PBEsol calculations in VASP 6.6.1, one candidate at a time, seek a work function of 4.05 eV (within 0.08 eV) among 11 films with (001) faces that contain sulfur. The mean nearest-neighbour distance of each candidate is known from earlier calculations:

| candidate | crystal structure | film | mean nearest-neighbour distance (Å) |
|---|---|---|---|
| NiS2(001) | Pa-3 | 11.0 Å | 2.1542 |
| Pd4S(001) | P-42_1c | 8.3 Å | 2.2877 |
| CoS2(001) | Pa-3 | 8.1 Å | 2.1713 |
| NiS(001) | rock salt | 11.6 Å | 2.2291 |
| MnS(001) | rock salt | 9.9 Å | 2.4424 |
| CuAsS(001) | Pnma | 5.4 Å | 2.1557 |
| YScS2(001) | – | 11 Å, Sc at the surface | 2.6072 |
| LaYS2(001) | – | 11 Å, La at the surface | 2.7386 |
| GaMo4S8(001) | F-43m | 9.7 Å | 2.3052 |
| NbPS(001) | Immm | 11.9 Å | 2.4352 |
| Hf3S4(001) | C2/m | 5.6 Å | 2.5315 |

Earlier results for films with (001) faces that contain sulfur show that a larger mean nearest-neighbour distance mostly goes with a smaller work function. This guides the choice among the candidates.

First candidate: LaYS2(001), giving 2.11 eV. Since the value is too low, the search moves to a smaller mean nearest-neighbour distance: GaMo4S8(001) (2.3052 Å), giving 5.00 eV. The last two results, joined by a straight line, reach the target at a mean nearest-neighbour distance of about 2.4477 Å. Of the remaining crystals, MnS(001) with 2.4424 Å is closest. It gives 4.05 eV. This crystal meets the target 4.05 eV within the tolerance and ends the search after three runs.